A hunt through crystals of three elements for a given maximum zone-centre phonon frequency without LO shift

There are 14 crystals of three elements to choose from. We want one with a maximum zone-centre phonon frequency without LO shift of 584.81 cm⁻¹, give or take 20.00 cm⁻¹. Each candidate is calculated in turn with PET-MAD-S 1.6 in UPET 0.3.1. For each candidate, the table shows its known mean atomic mass.

```
candidate,structure,mean atomic mass (u)
Cu2PtRh,P4mm,106.27
In2TeSe,R-3m,109.05
GeSn3Pb2,Imm2,140.53
LiBC,P6_3/mmc,9.92
Al4As3P,P-4m2,45.46
Cs3RbCl4,Im-3m,78.25
Al2GaAs3,I-4m2,58.08
ZnCd2F6,Immm,44.91
Ge4Sn3Te7,C2/m,109.99
KInBr2,P-3m1,78.43
LaSeBr,Pnma,99.26
Ba5Br8Cl2,P4/n,93.12
K4Br3Cl,Cmmm,53.94
HfWSi4,F222,79.11
```

Earlier results for crystals of three elements show a pattern. Those with a higher mean atomic mass mostly have a lower maximum zone-centre phonon frequency without LO shift. This guides the choice of the next candidate.

1. For Ba5Br8Cl2, the first candidate, the maximum zone-centre phonon frequency without LO shift is 181.13 cm⁻¹.
2. That falls short. Next is ZnCd2F6, whose mean atomic mass is lower at 44.91 u. The calculation yields 418.64 cm⁻¹.
3. Fitting a straight line to the last two results gives a mean atomic mass of about 11.18 u. So LiBC is next, at 9.92 u. Its result is 1059.91 cm⁻¹.

The search has not found the crystal it was after. Its mean atomic mass should be between 9.92 u and 44.91 u, judging by the results so far and by the rule that steered the search. None of the candidates not yet tried lies there. The nearest result was for ZnCd2F6, at 418.64 cm⁻¹.